Finding the biaxial strain in the (0001) plane that gives Zn2TeS (P3m1) the wanted phonon-limited electron mobility at 300 K normal to the strained plane

Here the target is a phonon-limited electron mobility at 300 K normal to the strained plane of 415 cm²/(V s) for Zn2TeS (P3m1), within 3 cm²/(V s), and the quantity we vary is the biaxial strain in the (0001) plane. Calculations are done with PBEsol in Quantum ESPRESSO 7.5. Mobilities combine HSE06 bands (VASP) with GGA electron–phonon couplings (Quantum ESPRESSO). Keep in mind that calculations are available only at 0, +1, +2 and +3 %, so the answer has to be one of these settings.

The first run, at 0 %, gives 481 cm²/(V s).

Result of the first run, at an extreme setting: too high. Settings on one side are therefore excluded, and +2 % is run next. It gives 439 cm²/(V s).

The linear estimate through the last two runs is about +3.1 %. At +3 %, the nearest setting available, the result is 415 cm²/(V s).

This meets the target of 415 cm²/(V s) within the tolerance, so no further runs are needed.